Among 11 crystals that contain silicon, we look for a minimum direct gap of 1.3 eV, within 0.2 eV. One candidate at a time, PBE0@PBE calculations in GPAW 26.7.0 give the minimum direct gap. All structures come from a prior relaxation with PBE. The known mean atomic mass of every candidate appears in the following table.

| candidate | mean atomic mass (u) |
|---|---|
| MgSiN2 (R-3m) | 20.1 |
| Si2Sn (I-4m2) | 58.3 |
| YTaSi2O8 (I-4m2) | 37.8 |
| Si5Sn (P3m1) | 43.2 |
| SiO2 (I4_1/amd) | 20.0 |
| Hf2SiGeO8 (Cmm2) | 48.8 |
| Zr3Si3N8 (R3) | 33.6 |
| SiGeO4 (C222_1) | 27.5 |
| In2SiGeO7 (Cm) | 40.2 |
| ZnSiN2 (R3m) | 30.4 |
| HfSi2GeO8 (I-4m2) | 36.3 |

We choose candidates using a trend from earlier results for crystals that contain silicon: where the mean atomic mass is higher, the minimum direct gap is mostly smaller.

We start with Si5Sn, which gives 1.6 eV. This is too high, so we move to a crystal with a higher mean atomic mass: Hf2SiGeO8, with 48.8 u. It gives 5.2 eV. For Hf2SiGeO8, the value goes the wrong way, which shows that the mean atomic mass is not all that counts. Since the value is too high, we try Si2Sn, which has a higher mean atomic mass (58.3 u). It gives 1.4 eV. That makes this crystal the one we want, and we stop here.